Search over thickness of a film with (10-10) faces for a target band gap of CdTe (wurtzite)

Task: find the thickness of a film with (10-10) faces at which CdTe (wurtzite) has a band gap of 1.7 eV ± 0.1 eV, using PBE in VASP. Runs can be done only at 4, 8.1, 12.1 and 16.2 Å.

At 12.1 Å, the first result is 1.2 eV.

That is too low, and one run does not show which way to go, so a second run follows at 8.1 Å: 1.4 eV.

Right direction, too small a step. The next run is further on, at 4 Å, and gives 1.7 eV.

The target is met at 4 Å, with 1.7 eV, after three runs in total.

For reference, the following table collects the runs described above in the order in which they were made.

| thickness (Å) | band gap (eV) |
|---|---|
| 12.1 | 1.2 |
| 8.1 | 1.4 |
| 4 | 1.7 |